This section determines the share of P replaced by Sb at which the Debye temperature of LaP (rock salt) reaches 226.0 K, within 5.0 K. The question is answered by calculations with PBEsol in VASP. Calculations can be performed only at the following settings: 0, 25, 50, 75 and 100 %.

At 25 %, the first run produces a value of 293.1 K. The value exceeds the target, but one run gives no indication of the direction to take. A second run at 0 % gives 327.3 K. According to a linear estimate from the last two runs, the target lies at about 74 %. The calculation is carried out at 75 %, the nearest available setting, and produces 243.9 K. The last two runs, joined by a straight line, indicate the target at roughly 91 %. The closest setting that can be used is 100 %, where the result is 225.0 K. The value falls within the accepted tolerance, which brings the search to an end after four runs.

For reference, the runs are tabulated below in the order of their execution.

| share replaced (%) | elastic Debye temperature (K) |
|---|---|
| 25 | 293.1 |
| 0 | 327.3 |
| 75 | 243.9 |
| 100 | 225.0 |